### Density of NbSnTe2Se2 (P2/m) as a function of biaxial strain in the (001) plane

We want the biaxial strain in the (001) plane at which NbSnTe2Se2 (P2/m) has a density of 6.96 g/cm³, to within 0.03 g/cm³. The runs below use PBE+D3(BJ) in GPAW. Keep in mind that the calculations are available at -4.5, -3, -1.5 and 0 % and at no other settings.

At 0 %, the result is 6.58 g/cm³. At this point the result is too low. It is known that stretching a crystal usually lowers its density. Following that, the next run uses −3 %, and the value there is 6.88 g/cm³. Fitting a straight line to the last two runs gives about −3.8 %. The nearest available setting, −4.5 %, yields 7.02 g/cm³. Between the neighbouring settings −4.5 % and −3 % the result passes through the target of 6.96 g/cm³, but neither setting lands inside the tolerance. The best available is −4.5 %, giving 7.02 g/cm³. A straight-line estimate places the crossing near −3.9 %.